Which of 16 crystals that contain zirconium has a formation energy of -1.15 eV/atom, within 0.09 eV/atom? The formation energy is calculated one candidate at a time with MACE-MPA-0+D3(BJ) in MACE 0.3.16. The table below lists the volume per atom of each candidate from earlier calculations.

| candidate | volume per atom (Å³) |
|---|---|
| Ba3ZrSn2O9 (Cmmm) | 14.65 |
| BaZrO3 (I4/mcm) | 15.15 |
| ZrHfPb2O6 (P4/mmm) | 14.41 |
| ZrSnO4 (I4_1/amd) | 13.55 |
| Ba2ZrSnO6 (P4/mmm) | 14.78 |
| Zr2HfTiS8 (C222) | 21.57 |
| CaZrO3 (Cmcm) | 13.30 |
| CaZrHfPbO6 (I-4) | 13.63 |
| Ca2ZrTiO6 (P4/mmm) | 12.93 |
| PbZrO3 (cubic perovskite) | 14.66 |
| Zr2Hf3Se10 (P-3m1) | 24.15 |
| ZrHfS4 (C2/m) | 21.79 |
| LiZr2BiS6 (Pmm2) | 25.51 |
| ZrHf3Se8 (P-3m1) | 24.05 |
| Sr2ZrHfO6 (P4/mbm) | 13.93 |
| Ba4ZrHf3O12 (Im-3m) | 14.77 |

Earlier results for crystals that contain zirconium show that those with a larger volume per atom mostly have a higher formation energy. This guides the choice.

First candidate: BaZrO3. Result: -3.47 eV/atom. Too low. Next is LiZr2BiS6, whose volume per atom is larger at 25.51 Å³. The result is -1.13 eV/atom. This crystal is the one that was looked for.